For Zn2TeSe (P3m1), the aim is a mean nearest-neighbour distance of 2.44 Å, within 0.01 Å, by adjusting the pressure. Each run is calculated with PBEsol in VASP. Runs could be performed at 0, 2, 4, 6 and 8 GPa and at no other settings.

At 0 GPa, the first run yields 2.49 Å. Since pressure usually brings the atoms closer together and the present value is too high, 2 GPa is the natural next setting. It yields 2.46 Å. A linear estimate from the last two runs puts the target near 3.3 GPa. The closest setting available is 4 GPa, which gives 2.44 Å. The result meets the target of 2.44 Å within the tolerance, so the search stops here.